Problem: which of 11 crystals that contain niobium has a mean nearest-neighbour distance of 2.2627 Å, within 0.0300 Å? We calculate the mean nearest-neighbour distance one candidate at a time, with PBE in VASP. We already have the mean atomic mass for each crystal. It is shown in the table.

```
candidate            mean atomic mass (u)
Sc2TaNbO8 (Cm)                      40.98
YTaNbAlO8 (P2)                      43.14
Zr3Nb2C5 (I4/mmm)                   51.95
TaNb2 (Fmmm)                       122.25
Ta2NbAl9 (C2/m)                     58.14
Zr3Hf2NbC3N3 (P31m)                 66.80
Mg2NbO4 (Imma)                      29.36
NaNbO2 (P3m1)                       36.97
NaNbS2 (P6_3/mmc)                   45.00
TiNb2C3 (P-3m1)                     44.95
TiNbAl2Co4 (P4/mmm)                 53.81
```

Earlier results give us a guide for crystals that contain niobium. The mean atomic mass and the mean nearest-neighbour distance mostly rise together in them. So a higher mean atomic mass points to a larger mean nearest-neighbour distance.

We start with TiNbAl2Co4. The calculation gives 2.5504 Å.

Too high. Next comes Mg2NbO4, with a lower mean atomic mass of 29.36 u. It yields 2.0055 Å.

A straight line through the last two results puts the target at a mean atomic mass of about 40.90 u. Of the remaining crystals, Sc2TaNbO8 comes nearest, with 40.98 u. It gives 1.9573 Å.

This is unexpected. The result for Sc2TaNbO8 is further from the target, although its mean atomic mass pointed the other way. Other factors besides the mean atomic mass must matter. We carry on. We are below the target. We therefore move to a higher mean atomic mass. The candidate Zr3Nb2C5 has 51.95 u and gives 2.2698 Å.

This is within the tolerance. So this crystal is the one we were looking for.